### The thickness of a film with (10-10) faces that gives CdPbS2 (R-3m) a chosen electron affinity

We seek the thickness of a film with (10-10) faces for which the electron affinity of CdPbS2 (R-3m) equals 3.716 eV within 0.030 eV. The calculations are done with PBE0@PBE using GPAW. The crystal structures were relaxed beforehand with PBEsol. Runs were possible only at the settings 3.5, 4.6, 5.8 and 6.9 Å.

A first calculation at 5.8 Å returns 3.316 eV. This is too low. One run does not show which direction to go, so a second run is made at 3.5 Å. It gives 3.128 eV. The change made things worse. We therefore go to the other side, at 6.9 Å. It gives 3.722 eV. This value meets the target of 3.716 eV within the tolerance. The search is complete.